**Tuning the pressure of C (diamond) by biaxial strain in the plane normal to [001]**

At which biaxial strain in the plane normal to [001] does the pressure of C (diamond) come to 23.86 GPa? The answer is found by calculations with r2SCAN in the unnamed plane-wave code. A deviation of up to 1.00 GPa is accepted. The available settings are limited to -3, -2.5, -2, -1.5, -1 and -0.5 %.

At -2 %, the first run gives 17.36 GPa.

The current value is too low. It is known that stretching a crystal lowers the pressure in it. The search therefore moves to -3 %, which gives 27.05 GPa.

A linear estimate from the last two runs puts the target near -2.67 %. The closest setting that can be used is -2.5 %. It gives 22.11 GPa.

Between -3 % and -2.5 % there is no further setting to try. The target of 23.86 GPa falls between their two results, but both miss the tolerance. The best available setting is -2.5 %, which gives 22.11 GPa. A linear estimate puts the target at roughly -2.68 %.